## Screening crystals that contain indium by minimum optical phonon frequency

We search 11 crystals that contain indium for one with a minimum optical phonon frequency of 63.77 cm⁻¹, within 2.00 cm⁻¹. Each candidate is calculated in turn with PET-OMat-S in UPET 0.3.1.

The table below lists the bulk modulus of each candidate, taken from earlier calculations.

```
candidate           bulk modulus (GPa)
ZnIn3Pt2 (R3m)                      88
InCuSn (P3m1)                       50
GaIn2SbN2 (Imm2)                    85
Ga3InSbP3 (Pmm2)                    59
ScAl2InN4 (R3m)                    208
AlGaInSb3 (P6_3mc)                  43
GaIn4Sb2As3 (R3m)                   44
In2NiCu4Ag (Pm)                    110
LuMnIn2Ni4 (R-3m)                  113
AlGa2In3P6 (P31m)                   67
In8Sb3As5 (Pmm2)                    43
```

Earlier results for crystals that contain indium show that those with a higher bulk modulus mostly have a higher minimum optical phonon frequency. This guides the choice of candidates. The search begins with InCuSn. Its calculated minimum optical phonon frequency is 55.59 cm⁻¹. The result is below the target. Next is AlGa2In3P6, with a higher bulk modulus of 67 GPa, which gives 64.18 cm⁻¹. This crystal is the one we were looking for.